The aim here is to find the pressure at which the lattice parameter a of ZrTaGe2 (Pmm2) comes to 3.049 Å, within 0.004 Å. Each step is a PBE calculation run in CP2K 2026.2. Since calculations could be done at 0, 2.5, 5 and 10 GPa only, the question must be answered among these values.

Starting at 0 GPa, we find 3.098 Å. The value so far is too high. Since pressure usually shortens the lattice parameters, the next setting to try is 5 GPa, which gives 3.051 Å. That is close enough to 3.049 Å, and the search stops after two runs.